The task is to find, among 12 crystals of space group F-43m that contain platinum, a crystal with a density of 14.411 g/cm³, give or take 0.400 g/cm³. We compute the candidates one by one with PET-MAD-S 1.6 in UPET 0.3.1.

We already have the mean atomic mass for each crystal, listed below.

\begin{tabular}{lr}
\hline
candidate & mean atomic mass (u) \\
\hline
AgAu2Pt & 174.22 \\
CsRbPtCl6 & 69.57 \\
LiCdPtSn & 108.28 \\
PtTeS & 118.25 \\
LiMgPtSn & 86.26 \\
Li2GaPt & 69.67 \\
SrZrPt4 & 159.86 \\
LiAlPtSn & 86.93 \\
CsRbPtI6 & 130.54 \\
LiInPtSn & 108.89 \\
TiCu4Pt & 82.86 \\
CsKPtF6 & 53.45 \\
\hline
\end{tabular}

Earlier results for crystals of space group F-43m that contain platinum show that a higher mean atomic mass mostly goes with a higher density. This guides the choice.

The search begins with LiMgPtSn. The result is 8.610 g/cm³. Since the result is too low, the next candidate has a higher mean atomic mass: CsRbPtI6, at 130.54 u, giving 5.234 g/cm³. CsRbPtI6 goes the wrong way, against the rule of thumb. The mean atomic mass alone does not decide the result. Since the result is too low, the next candidate has a higher mean atomic mass: AgAu2Pt, at 174.22 u, giving 16.845 g/cm³. The linear estimate is a mean atomic mass of about 165.06 u. The closest remaining candidate is SrZrPt4, at 159.86 u, which gives 14.303 g/cm³. This crystal is the one we were looking for.